**Determination of the pressure that gave Zn3Cd2Te4Se (R3m) the wanted density**

At which pressure does the density of Zn3Cd2Te4Se (R3m) come to 5.897 g/cm³, within 0.010 g/cm³? PET-MAD-S 1.6+D3(BJ) calculations in UPET were used to find out. The calculations could be set up at 0, 0.5, 1, 1.5 and 2 GPa and at no other settings.

Run one was done at 0 GPa and gave 5.725 g/cm³.

It was known that pressure raises the density. As the current value was too low, the search moved to 0.5 GPa, which gave 5.785 g/cm³.

A straight line through the last two runs reached the target at about 1.43 GPa. The nearest available setting was 1.5 GPa, which gave 5.899 g/cm³.

That value lay within the tolerance, and the search was closed.